**Solution: picking one of the films with (010) faces that contain oxygen with a set electron affinity**

From 13 films with (010) faces that contain oxygen, find one with an electron affinity of 6.734 eV, to within 0.200 eV. Candidates are calculated singly with LDA in CP2K 2026.2. The crystal structures were relaxed beforehand with another method, PBE.

For each candidate, earlier calculations provide the band gap:

| candidate | crystal structure | film | band gap (eV) |
|---|---|---|---|
| Ge2N2O(010) | Cmc2_1 | 5.8 Å | 1.463 |
| Ag2O3(010) | Fdd2 | 9.7 Å | 0.158 |
| SnSiO4(010) | Cmmm | 6.5 Å | 1.415 |
| MgSn2O3(010) | P2_1/m | 4.0 Å | 2.339 |
| SiO2(010) | Pna2_1 | 17.8 Å | 4.320 |
| TiSnPb2O6(010) | Amm2 | 12.0 Å | 1.921 |
| Mg3Zn4Cd2O9(010) | – | 15 Å, Cd at the surface | 0.801 |
| MgZn2O3(010) | – | 15 Å, Zn at the surface | 1.441 |
| La2MgTiO6(010) | P2_1/c | 8.5 Å | 2.952 |
| ZrO2(010) | P2_1/c | 7.9 Å | 2.204 |
| ZrTiPb2O6(010) | Amm2 | 4.0 Å | 1.401 |
| MgCd3O4(010) | Cm | 8.9 Å | 0.846 |
| LaBO3(010) | P2_1/m | 7.7 Å | 3.623 |

Among films with (010) faces that contain oxygen, a larger band gap has mostly gone with a smaller electron affinity in earlier results, so the search uses this as a guide.

1. Starting with TiSnPb2O6(010), the result is 3.755 eV.
2. That is too low, so a crystal with a smaller band gap comes next: Ag2O3(010), with a band gap of 0.158 eV. It gives 6.910 eV.

That matches the target of 6.734 eV, and the search stops after two runs.